The aim is to find the strain along [010] under uniaxial stress at which the band gap of Ge8Te3Se4S (Pm) reaches 0.507 eV, to within 0.020 eV. The band gap is calculated with rVV10 in Quantum ESPRESSO 7.5. The geometries were taken from an earlier relaxation with rev-vdW-DF2. Calculations are available only at the following settings: 0, +1.5, +3 and +4.5 %.

The search begins at 0 %, which gives 0.397 eV. The search proceeds to +3 % and obtains 0.545 eV. This follows from the first run, made at the edge of the range, having returned too low a value, which left only one side to explore. With the target bracketed by 0 % and +3 %, the next setting is +1.5 %, which lies between them. The value there is 0.462 eV. The search ends without a suitable setting. The target of 0.507 eV lies between the results for the adjacent settings +1.5 % and +3 %, yet both fall outside the tolerance. The closer of the two is +3 %, with 0.545 eV. A straight line between them reaches the target at roughly +2.3 %.